Here I determine the strain along [11-20] under uniaxial stress at which ZnCd2Cl6 (P-3m1) reaches a band gap of 3.52 eV, within 0.01 eV, by calculation with PBE+D3(BJ) in Quantum ESPRESSO. For the calculations, I am limited to 0, +1.5, +3 and +4.5 %.

The first run, at 0 %, gives 3.58 eV.

Starting from the extreme setting gave a value that is too high, so I move inward to +3 %. The result is 3.52 eV.

This is within the tolerance, so the search ends here after two runs.